At which thickness of a film with (11-20) faces does MgZnO2 (R-3m) reach an electron affinity of 3.89 eV, within 0.01 eV? I worked this out with PBE calculations in GPAW. Only 4.6, 6.1, 7.6 and 9.1 Å are available as settings for these runs.

First I tried 4.6 Å and got 4.12 eV.

After the first result came back too high at an end of the range, the search could only go one way. 6.1 Å was next in line and returned 3.89 eV. That was close enough, so the search ended after two runs.